### Adjusting thickness of a film with (311) faces to reach a target electron affinity for CaF2 (fluorite)

At which thickness of a film with (311) faces does the electron affinity of CaF2 (fluorite) reach 0.855 eV, within 0.020 eV? I answer this with PBEsol calculations in SIESTA 5.4.2. I took the structures from an earlier relaxation with HSE06. Calculations can be run at 6.5, 11.4, 16.3 and 21.2 Å, but not at values in between or beyond these.

My first run is at 21.2 Å and gives 0.785 eV.
Because the first run, at the end of the range, gave a value that was too low, I could only move in one direction. I chose 11.4 Å and obtained 0.847 eV.
The value is within the tolerance, which completes the search in two runs.